# Finding the pressure that gives ZnAu2GeS4 (I-42m) a set mean nearest-neighbour distance

For ZnAu2GeS4 (I-42m), the pressure that gives a mean nearest-neighbour distance of 2.311 Å, within 0.003 Å, is sought with PBE calculations in VASP. Available settings for runs: 0, 1.5, 3, 4.5 and 6 GPa, and none in between.

Run one: 3 GPa, with 2.337 Å.

The value so far is too high. Since pressure usually brings the atoms closer together, the next run uses 4.5 GPa, which gives 2.324 Å.

A linear estimate from the last two runs puts the target near 6.0 GPa. The closest setting, 6 GPa, yields 2.313 Å.

This is within tolerance of the target, 2.311 Å, and the search ends after three runs.

All runs, in the order made:

| pressure (GPa) | mean nearest-neighbour distance (Å) |
|---|---|
| 3 | 2.337 |
| 4.5 | 2.324 |
| 6 | 2.313 |